At which share of Sb replaced by Bi does the lattice parameter b of B4SbAsP2 (Pmm2) come to 6.764 Å, within 0.003 Å? The question was answered with PBEsol calculations carried out in VASP 6.6.1. Runs are available at 0, 33.3, 66.7 and 100 % and at no other settings, which means the setting in question can only be one of these.

The search begins at 0 %, where the result is 6.725 Å. With the first run placed at an extreme setting and its result too low, the remaining choices all lay on one side of it. The search therefore continued with 33.3 %, and the result there was 6.746 Å.

A linear estimate from the last two results places the target near 62 %. The closest setting available is 66.7 %, where the value is 6.766 Å. This lies within the tolerance, so the search ends here after three runs.